The question here is at which biaxial strain in the (001) plane the minimum optical phonon frequency of CoSi2 (fluorite) reaches 313.84 cm⁻¹, within 2.00 cm⁻¹. I answered it with AM05 calculations in SIESTA 5.4.2. Only a fixed set of settings could be run, namely -4.5, -3, -1.5 and 0 %.

I began at -3 %, which gave 327.45 cm⁻¹. The result lay above the target, and with only one run the direction was unclear. A run at -1.5 % gave 343.15 cm⁻¹. From a straight line through the previous two runs, I estimated about -4.3 %. The nearest setting available was -4.5 %, where the value came out as 313.23 cm⁻¹. Since this value lies within the tolerance, no further runs were needed, and the search took three runs in total.